The target is a volume per atom of 19.51 Å³ for V2Tl4O7 (P-3m1), with a tolerance of 0.01 Å³. The setting varied is strain along [1-100] under uniaxial stress, and each point is calculated with PBE in the unnamed plane-wave code. Calculations are available only at -1, 0, +1 and +2 %.

We start at 0 % and obtain 19.46 Å³. The current value is too low. It is known that stretching a crystal usually gives it more volume. Accordingly, +1 % comes next and yields 19.51 Å³. This meets the target: at +1 % the value is 19.51 Å³, after two runs.